We look for the biaxial strain in the (100) plane that gives Ba2Ca2Cu3HgO8 (P4/mmm) an in-plane stress of 0.90 GPa, within 0.20 GPa. Each run is a CHGNet 0.3.0 calculation in the chgnet package. Runs were possible at a fixed set of settings only. These were -1.5, -0.75, +0.75 and +1.5 %.

At +1.5 %, the calculation gives 1.57 GPa. The search tries -0.75 % next and gets -0.96 GPa. The reason for this choice is simple. The value was too high, and more stretching needs more tensile stress. Draw a straight line through the last two points. It reaches the target near +0.90 %. At +0.75 %, the nearest option, the result is 0.85 GPa. This is close enough to the target of 0.90 GPa. The search stops after three runs.

Below is a list of every run, from first to last.

| strain (%) | in-plane stress (GPa) |
|---|---|
| 1.5 | 1.57 |
| -0.75 | -0.96 |
| 0.75 | 0.85 |